This search covers 9 crystals of the Cu3Au type. The goal is a lattice parameter a of 3.8163 Å, within 0.0200 Å. Candidates are calculated one at a time with r2SCAN+rVV10 in VASP. For all candidates, the mean atomic mass is known in advance. It is listed below.

| candidate | mean atomic mass (u) |
|---|---|
| Au3Pd | 174.33 |
| FeNi3 | 57.98 |
| MnFe3 | 55.62 |
| HfIr3 | 188.79 |
| VIr3 | 156.90 |
| ZrHg3 | 173.25 |
| VPt3 | 159.05 |
| ZrPt3 | 169.12 |
| Mn3Pb | 93.00 |

Earlier data on crystals of the Cu3Au type help here. In these, the lattice parameter a is mostly larger where the mean atomic mass is higher. This tells us which candidate to try. We start with ZrPt3. The result is 4.0151 Å. The result is above the target. The next candidate should have a lower mean atomic mass. We take VIr3, whose mean atomic mass is 156.90 u. It gives 3.8103 Å. The tolerance is met. We have found the crystal we were looking for.